Finding the biaxial strain in the (001) plane at which SiO2 (rutile) reaches a wanted minimum direct gap

For SiO2 (rutile), we ask which biaxial strain in the (001) plane gives a minimum direct gap of 8.40 eV, with a tolerance of 0.04 eV, and answer it with G0W0@PBE runs in VASP. The geometries used here come from earlier relaxations with PBEsol. Runs can be performed at -2, -1, 0, +1 and +2 %, but not at any intermediate setting.

A first run at 0 % gives 8.27 eV. Too low so far. To see which way to move, we add a run at +2 %, giving 7.91 eV. The last two runs suggest, on a straight line, a setting of about -0.7 %. We use -1 % and get 8.42 eV. That result meets the target of 8.40 eV within the tolerance, and we stop after three runs.